For GeO2 (rutile), the share of Ge replaced by Si giving a band gap of 5.43 eV, within 0.20 eV, is located through RPBE calculations in SIESTA. The calculations used structures previously relaxed with PBEsol. The available settings are limited to 0, 25, 50, 75 and 100 %. No other values can be run.

Starting at 75 % gives 3.80 eV. The value is below target. To find the direction, the next run is at 50 %: 2.99 eV.

That step went the wrong way. At 100 %, on the opposite side, the result is 5.31 eV. This is close enough to 5.43 eV. The search is complete.